Here, PET-OMAD-S calculations in UPET 0.3.1 locate the biaxial strain in the (001) plane that gives ScAl (CsCl type) a density of 3.215 g/cm³ to within 0.003 g/cm³. Only the settings -2.4, -1.2, 0, +1.2 and +2.4 % are available for this search.

The search begins at 0 %, which yields 3.194 g/cm³.

So far the result is too low, and stretching a crystal usually lowers its density. The next run therefore uses -1.2 % and yields 3.213 g/cm³.

This result is close enough to 3.215 g/cm³, and the search ends after two runs.